Task: find the biaxial strain in the (0001) plane at which the band gap of GaP (R-3m) reaches 0.82 eV, within 0.02 eV. Each run calculates the band gap with LDA in GPAW. The available settings are -1.5, -0.75, 0, +0.75 and +1.5 %. Runs at other settings are not possible.

Run 1 at 0 %: 0.66 eV. To find the direction from a result that is too low, a second run is made at −1.5 %, giving 0.47 eV.

From a straight line through the last two results, the target lies near +1.26 %. At +1.5 %, the closest available setting, the result is 0.81 eV. The tolerance is met, which completes the search after three runs.